This section finds, by HSE06@PBE calculations in GPAW, the biaxial strain in the (001) plane at which the band gap of WMoSe2S2 (Pm) comes within 0.030 eV of 0.905 eV. Structures: relaxed with r2SCAN+D3(BJ) prior to the calculations reported here. Calculations are available only at -3, -1.5, 0, +1.5 and +3 %.

Starting at 0 %, the value obtained is 1.323 eV.
The value exceeds the target. One run does not show which way to go, so the next is at -1.5 %, giving 1.380 eV.
That step went the wrong way, so the setting is changed to the other side, +1.5 %. Result: 1.177 eV.
The value moved toward the target without reaching it, so the setting is taken further, to +3 %. Result: 0.914 eV.
This meets the target within the tolerance. No further runs were made.